A search was made among 15 crystals of three elements for a transverse speed of sound of 1.558 km/s, within 0.090 km/s, with each candidate calculated in turn using SevenNet-0 in SevenNet 0.13.0.

The table below gives the volume per atom of every candidate, as known from previous calculations.

```
candidate,volume per atom (Å³)
Si3GeSn6 (Cm),29.58
ReMoO6 (P4mm),14.18
MgZnS2 (P4/mmm),17.31
Ti4CrN5 (R-3m),9.60
SrCa4O5 (C2/m),14.84
Zr3HfN4 (Pm-3m),12.15
Ni2RhMo (P3m1),13.18
Sc2TeO2 (I4/mmm),16.58
MnFeB2 (Amm2),8.15
Ga4Sb3P (P-43m),27.42
LiSbF4 (R-3m),13.23
GaInSb2 (F-43m),33.28
ThPd2Ge2 (I4/mmm),19.31
ZrNiSn (P-62m),18.05
Cd4HgO5 (I4/m),13.95
```

Earlier work on crystals of three elements had shown a general tendency for a larger volume per atom to accompany a lower transverse speed of sound, and the search followed this tendency.

The first candidate was LiSbF4, whose transverse speed of sound came out as 1.964 km/s. As the value exceeded the target, the next candidate was Sc2TeO2, whose volume per atom was larger at 16.58 Å³. The result was 2.469 km/s. The result for Sc2TeO2 moved away from the target, contrary to the rule of thumb, which showed that the volume per atom was not the only factor. As the value exceeded the target, the next candidate was Ga4Sb3P, whose volume per atom was larger at 27.42 Å³. The result was 1.769 km/s. A straight line through the last two results put the target at a volume per atom of about 30.69 Å³. Of the candidates left, Si3GeSn6 came nearest, at 29.58 Å³, and it gave 1.765 km/s. Being too high, the result led to the choice of GaInSb2, a crystal with a larger volume per atom of 33.28 Å³, which yielded 1.549 km/s. This result identified the crystal that had been sought, after five runs.